At which biaxial strain in the (0001) plane does the effective hole mass of GaIn3Se2S2 (P3m1) come to 0.217 mₑ, within 0.007 mₑ? This is determined here with PBE+D3(BJ) calculations carried out in GPAW. Only the settings -3, -2, -1 and 0 % are available for the runs.

The first calculation, at 0 %, gives 0.198 mₑ. The search began at one of the two extreme settings, and the value obtained there was too low. This leaves only the settings on a single side as options, and -2 % was run next. It gave 0.268 mₑ. A straight line through the last two results reaches the target at about -0.5 %. The nearest available setting is -1 %, which gives 0.233 mₑ. The search ends without a setting that meets the target of 0.217 mₑ. It lies between the results of -1 % and 0 %, two neighbouring settings, and neither is close enough. The nearer one is -1 %, which gives 0.233 mₑ. Joining the two results by a straight line, one would expect to reach the target at about -0.5 %.